Here the task is to tune the biaxial strain in the (0001) plane until the density of Si7Ge (R3m) is 2.84 g/cm³, within 0.01 g/cm³. The runs are done with PBEsol in VASP. The available runs cover -2.25, -1.5, -0.75 and 0 %, and no other settings.

We start at 0 % and get 2.75 g/cm³. The current value is too low. We know that stretching a crystal usually lowers its density. That points to -1.5 % as the next setting, and it gives 2.81 g/cm³. Fitting a straight line through the last two runs gives about -2.25 % for the target. The next run is therefore at -2.25 %, the nearest available setting, and gives 2.84 g/cm³. That is close enough to the target of 2.84 g/cm³, and we stop after three runs.

The table below lists all the runs described above, in the order in which they were made.

| strain (%) | density (g/cm³) |
|---|---|
| 0 | 2.75 |
| -1.5 | 2.81 |
| -2.25 | 2.84 |